One at a time, 8 crystals of space group Pmm2 are examined with rVV10 in the unnamed code to find a crystal whose formation energy comes to −1.1248 eV/atom, within 0.0300 eV/atom. The table below lists the candidates together with their volume per atom, as obtained in earlier calculations.

| candidate | volume per atom (Å³) |
|---|---|
| Mg2ZnSn5O8 | 17.32 |
| BaPbPCl | 32.13 |
| BaPbNCl | 27.73 |
| MgZn2Sn5O8 | 17.38 |
| SrPbPBr | 41.16 |
| SrPbPI | 44.11 |
| BaPbAsCl | 33.24 |
| SrPbPCl | 38.81 |

The choice of candidates is guided by a trend seen in earlier results for crystals of space group Pmm2, in which a larger volume per atom is mostly accompanied by a higher formation energy.

Beginning with SrPbPBr, the formation energy is found to be −0.8632 eV/atom.

Too high, then. Moving to a smaller volume per atom leads to BaPbAsCl (33.24 Å³), for which the calculation returns −1.1452 eV/atom.

The result identifies this crystal as the one sought, which concludes the search.